Nb2TeSe3 (P3m1): matching a target strain normal to the plane by adjusting the biaxial strain in the (0001) plane

The question here is at which biaxial strain in the (0001) plane the strain normal to the plane of Nb2TeSe3 (P3m1) reaches −0.5 %, within 0.1 %. We answer it with PBE+D3(BJ) calculations in VASP 6.6.1. Runs can be done at -2, -1, +1 and +2 %, but not at any setting in between or beyond.

Our starting point is −1 %, which gives 0.5 %. The value we have is too high, and we know that a crystal that is stretched in a plane usually gets thinner across it. That points us to +2 %. This run gives −1.1 %. A linear estimate from the last two runs points to about +0.9 %. We use +1 %, the nearest setting we can run, and obtain −0.5 %. That is close enough to the target of −0.5 %, so the search ends after three runs.